### Finding a wanted formation energy among crystals of space group Pnma

My question here is which of 11 crystals of space group Pnma reaches a formation energy of -1.706 eV/atom, with a tolerance of 0.100 eV/atom. I answered it by calculating candidates one after another with PBE+U in VASP. The following table summarises the volume per atom of each candidate, taken from calculations carried out earlier.

\begin{tabular}{lr}
\hline
candidate & volume per atom (Å³) \\
\hline
BaGdGa & 33.62 \\
GdCu5Pt & 15.37 \\
CoAu2O4 & 13.76 \\
GdAlO3 & 10.68 \\
MnTeO3 & 13.47 \\
LaCrO3 & 12.27 \\
CrAsO4 & 11.91 \\
EuSc2PtSi3 & 19.01 \\
GdGaO3 & 11.68 \\
RbCrTl2O3 & 21.20 \\
NaNiPO4 & 12.27 \\
\hline
\end{tabular}

To choose among the candidates, I rely on a trend seen in earlier results for crystals of space group Pnma: where the volume per atom is larger, the formation energy is mostly higher as well.

I began with GdAlO3, for which the formation energy comes out as -3.683 eV/atom. This is too low, so I turned to a crystal with a larger volume per atom: RbCrTl2O3, whose volume per atom is 21.20 Å³. It gives -1.308 eV/atom. The straight line through the previous two points meets the target at a volume per atom near 19.44 Å³. I chose EuSc2PtSi3, at 19.01 Å³, as the nearest remaining candidate and found -0.850 eV/atom. With EuSc2PtSi3 the value went the wrong way, against the expected tendency. Clearly the volume per atom does not settle the matter alone, and the search goes on. As the value is too high, I went on to MnTeO3, whose volume per atom of 13.47 Å³ is smaller. The calculation gives -1.740 eV/atom. This is the crystal I was looking for, so the search ends here, after four runs.